## Finding the pressure that gives K2NaAsCl6 (Fm-3m) a desired effective hole mass

To find out which pressure gives K2NaAsCl6 (Fm-3m) an effective hole mass of 2.05 mₑ, within 0.01 mₑ, we carry out a series of r2SCAN calculations in VASP 6.6.1. Calculations are available only at the following settings: 0, 1, 2 and 4 GPa.

A first calculation at 0 GPa yields 2.30 mₑ. Starting at the limit of the range, the first run gave too high a value. The remaining settings all lie on one side of it. Of these, 2 GPa comes next. Its run gives 2.15 mₑ. A straight line through the last two runs reaches the target at about 3.3 GPa. The nearest available setting is 4 GPa, which gives 2.05 mₑ. Since this agrees with 2.05 mₑ within the tolerance, the search is complete after three runs.